# The volume per atom of K4BrCl3 (Pmmm) as a function of biaxial strain in the (010) plane: search for the target value

The biaxial strain in the (010) plane at which the volume per atom of K4BrCl3 (Pmmm) reaches 24.92 Å³ within 0.08 Å³ is sought. It is determined by LDA calculations with CP2K. The settings available for runs are limited to -2.4, -1.2, 0, +1.2 and +2.4 %.

Starting at 0 %, the result is 25.28 Å³. It is known that stretching a crystal usually gives it more volume. With the current value too high, -1.2 % was therefore chosen next, and 24.90 Å³ was obtained.

The target of 24.92 Å³ is thus met within the tolerance, and the search is concluded after two runs. An exact 24.92 Å³ would correspond to about -1.14 %, as interpolated between the runs.